Locating a target uniaxial stress for ZrTi2SnO8 (I-4) by varying the strain along [001] under uniaxial stress

To find the strain along [001] under uniaxial stress that brings the uniaxial stress of ZrTi2SnO8 (I-4) to -2.393 GPa within 0.500 GPa, a series of PBEsol calculations was run in VASP. Calculations are, however, available only at -2.4, -1.2, +1.2 and +2.4 %, so the answer must be drawn from these settings alone.

A first calculation at +1.2 % produces 2.425 GPa. It is known that more stretching needs more tensile stress. As the result obtained so far is too high, the search moves accordingly to -1.2 %, where the value is -2.678 GPa. This agrees with the target of -2.393 GPa to within the tolerance, and the search ends after two runs.